**Searching among crystals that contain tellurium for a given longitudinal speed of sound**

The question was which of 9 crystals that contain tellurium would reach a longitudinal speed of sound of 3.207 km/s, to within 0.020 km/s. To answer it, the longitudinal speed of sound was calculated for one candidate after another with PBE, using GPAW.

Before the search began, the mean atomic mass of each candidate was known. It is given below.

```
candidate         mean atomic mass (u)
SrPb3Te4 (Pm-3m)                   152
Cd3TeSeS (P3m1)                     96
Na2Bi2TeS3 (Cm)                     86
CdTe (P3_121)                      120
ZnHgTeS (R3m)                      106
Cd4TeSe2S (P3m1)                    96
TaNbTe8 (P422)                     129
ZrMoTe8 (P422)                     121
Cd2TeS (R3m)                        96
```

Earlier results for crystals that contain tellurium showed that those with a higher mean atomic mass mostly had a lower longitudinal speed of sound, and this was used to guide the choice of candidates.

For the first candidate, Cd4TeSe2S, the longitudinal speed of sound was 3.424 km/s. Since the result was above the target, I moved to a higher mean atomic mass and took ZrMoTe8 (121 u). This gave 3.032 km/s. A straight line through the last two results put the target at a mean atomic mass of about 110 u. Of the remaining candidates, ZnHgTeS came closest, with 106 u, and it gave 3.388 km/s. A linear estimate based on the last two results gave a mean atomic mass of about 114 u. The closest remaining candidate, CdTe at 120 u, gave 3.115 km/s. In total, four runs were made. Judging from the results and the rule used for the search, the mean atomic mass of the wanted crystal was expected to lie between 106 u and 120 u. None of the remaining candidates had a mean atomic mass in this range, so the search ended there. The closest value had been 3.115 km/s, obtained for CdTe.